# Screening films that contain oxygen by electron affinity

Which of 10 films that contain oxygen has an electron affinity of 4.3 eV, within 0.1 eV? The electron affinity is calculated for one candidate at a time with LAK in VASP. The calculations start from structures that had already been relaxed with r2SCAN.

The table lists the band gap of each candidate, taken from earlier calculations.

```
candidate	crystal structure	film	band gap (eV)
SnO2(001)	Pbcn	13.1 Å	1.2
ZrGeO4(001)	I4_1/a	10.5 Å	4.7
HfSnO4(110)	I4_1md	9.6 Å	3.1
In2O3(0001)	R-3c	7.3 Å	2.2
NaNO2(010)	Imm2	10.8 Å	2.4
SiO2(010)	Cc	13.1 Å	2.3
PbHBrO(100)	Pnma	10.9 Å	3.4
Al4GeO8(001)	C2/m	15.1 Å	2.9
Li2GeO3(100)	Cmc2_1	14.5 Å	4.6
TiO2(10-11)	P6_222	3.9 Å	3.1
```

Among films that contain oxygen, a larger band gap has mostly gone with a smaller electron affinity in earlier results, and the search uses this.

The first candidate is Al4GeO8(001), with an electron affinity of 4.0 eV.

The value is too low. Moving to a smaller band gap, we take NaNO2(010), whose band gap is 2.4 eV, and obtain 4.3 eV.

This crystal is the match, and the search concludes.